This search covers 11 point defects in crystals that contain sulfur. The target is a change in volume per atom of -2.5 %, with a tolerance of 0.1 %, and I calculate the candidates singly with rev-vdW-DF2 in VASP 6.6.1. Here are the known values of the distance to the site's neighbours for the candidates, taken from earlier calculations.

| candidate | crystal structure | defect | mean distance to neighbours (Å) |
|---|---|---|---|
| WSeS | P-3m1 | Br-doped, cell of 24 atoms | 2.66 |
| TaWSeS3 | P3m1 | Te-doped, cell of 36 atoms | 2.73 |
| TiPtSe2S2 | P-3m1 | V-doped, cell of 24 atoms | 2.45 |
| VWSe2S2 | P3m1 | P-doped, cell of 24 atoms | 2.42 |
| NbWSe2S2 | P-6m2 | 25% Cl | 2.52 |
| W4Te5S3 | Cm | 20% Sb | 2.80 |
| HfWTe3S | P3m1 | V-doped, cell of 24 atoms | 2.46 |
| HfS2 | CdI2 type | P-doped, cell of 27 atoms | 2.56 |
| NbWTe2S2 | P-6m2 | 25% P | 2.45 |
| Al8Se7S | Pm | Sb-doped, cell of 32 atoms | 2.65 |
| ZrPtSe3S | P3m1 | I-doped, cell of 24 atoms | 2.73 |

To choose the next candidate, I relied on earlier results for point defects in crystals that contain sulfur: in these, a larger distance to the site's neighbours mostly comes with a larger change in volume per atom.

I started with P-doped HfS2. Its change in volume per atom comes out as -1.5 %. Since the result is too high, I moved to V-doped HfWTe3S, whose distance to the site's neighbours is smaller at 2.46 Å. The result is -2.5 %. This is the crystal I was looking for, so the search ends after two runs.